Matching a desired band gap across crystals that contain indium

To find a crystal among 10 crystals that contain indium with a band gap of 3.239 eV (within 0.080 eV), candidates were calculated one after another at the HSE06 level using VASP 6.6.1.

Table entries below give the volume per atom of each candidate as known from earlier calculations.

```
candidate	structure	volume per atom (Å³)
Zn2InCuS4	I-42m	20.70
InCd2CuSe4	I-42m	26.91
InAgTeSe	Pc	31.17
GaInAsP	P222_1	24.20
Ga3InS6	P1	23.08
InCd2AgSe4	I-42m	28.64
InAlN2	Pna2_1	12.65
Al3InO4	Amm2	13.97
Al3InN4	Pmm2	11.49
Ca2InAgSe4	I-42m	31.93
```

Among crystals that contain indium, a larger volume per atom has mostly gone with a smaller band gap in earlier results, and the choice of candidates is guided by this.

A first calculation for Ca2InAgSe4 gives 2.321 eV. With the result below the target, we turned to GaInAsP, whose volume per atom of 24.20 Å³ is smaller, and found 1.214 eV. For GaInAsP, the result moved away from the target rather than toward it, indicating that more than the volume per atom is at play. Being too low, this led us to a candidate with a smaller volume per atom, namely InAlN2 (12.65 Å³), for which the calculation gives 2.828 eV. As the result is too low, Al3InN4 was taken next because of its smaller volume per atom, 11.49 Å³, and it gives 3.244 eV. With this result, the search has found the crystal it was looking for, after four runs.